Search over pressure for a chosen volume per atom in GePbC2 (P3m1)

The aim is to find the pressure at which the volume per atom of GePbC2 (P3m1) reaches 14.65 Å³, to within 0.03 Å³. The volume per atom is calculated with r2SCAN+rVV10 in VASP. Calculations are available only at the following settings: 0, 1, 2 and 4 GPa.

At 0 GPa, the first run yields 15.23 Å³. It is known that pressure lowers the volume per atom. With the current value too high, the next run therefore uses 1 GPa and returns 15.06 Å³.

Drawing a straight line through the last two results gives about 3.4 GPa for the target. The run is made at 4 GPa, the nearest available setting, and yields 14.65 Å³. As this falls within the tolerance, the search is complete.